Using rVV10 in Quantum ESPRESSO, we work through 9 crystals of space group R3m that contain tellurium, one at a time, in search of a density of 7.320 g/cm³ within 0.060 g/cm³. The mean atomic mass of each candidate is already known and appears in the following table.

\begin{tabular}{lr}
\hline
candidate & mean atomic mass (u) \\
\hline
MoTeS & 85.2 \\
SiPbTeC & 93.7 \\
GeSb2Te2Se2 & 104.2 \\
SnBiSbTe4 & 137.1 \\
WTe2 & 146.3 \\
GeBiSbTe4 & 130.5 \\
SnPbTeC & 116.4 \\
Bi2Te3 & 160.2 \\
GeTe & 100.1 \\
\hline
\end{tabular}

Among crystals of space group R3m that contain tellurium, a higher mean atomic mass mostly goes with a higher density, according to earlier results. The search uses this to pick the next candidate.

For the first candidate, SnPbTeC, the calculation yields 6.360 g/cm³. The result is too low. A higher mean atomic mass points to SnBiSbTe4, with 137.1 u, and the calculation gives 6.561 g/cm³. This is too low, so we turn to a crystal with a higher mean atomic mass: Bi2Te3, with 160.2 u, which gives 7.286 g/cm³. With this value within the tolerance, the search has found its crystal after three runs.